For HfNbSi2C4 (P3m1), a volume per atom of 12.543 Å³ is wanted, within 0.008 Å³. The strain along [0001] under uniaxial stress that gives it is found from PBEsol calculations in GPAW 26.7.0. Calculations can be carried out at -1.5, -0.75, 0, +0.75 and +1.5 %, and at no other settings.

At +1.5 %, a first value of 12.667 Å³ is obtained. The present value is too high. The side to search is set by a known relation: stretching a crystal usually gives it more volume. Accordingly 0 % is used. It yields 12.581 Å³. From a linear estimate, the target is expected near −0.66 %. So −0.75 % is used, as the closest setting. The result is 12.543 Å³. The target of 12.543 Å³ is therefore reached within the tolerance. The search stops here.